We look for the crystal among 12 crystals that contain gallium whose volume per atom is 26.597 Å³, within 0.700 Å³, and calculate the volume per atom of one candidate at a time with PET-OMat-S in UPET 0.3.1.

The following table gives the known mean atomic mass of all candidates.

```
candidate    structure  mean atomic mass (u)
ScNbGa2         P4/mmm                 69.33
AlGa4As3N2         R3m                 55.87
Al2Ga3N5          Imm2                 33.32
Al6GaBP8            P1                 30.64
GaIn3O6             R3                 51.02
AlGa3Sb3P          R3m                 79.05
Ti4AlGaC2        P-6m2                 39.02
AlGa3Sb2As2       Fmm2                 78.69
GaN          rock salt                 41.87
Sc7GaN8           C2/m                 31.03
GaTlTeSe        P4/mbm                120.17
La2TiGaO6       P4/mmm                 49.14
```

The choice follows a trend from earlier results for crystals that contain gallium: those with a higher mean atomic mass mostly have a larger volume per atom.

For the first candidate, Sc7GaN8, the calculation gives 11.346 Å³. Since the value is too low, the search moves to AlGa3Sb2As2, whose mean atomic mass is higher at 78.69 u. Its result is 26.853 Å³. With this result, the search has found the crystal it looks for.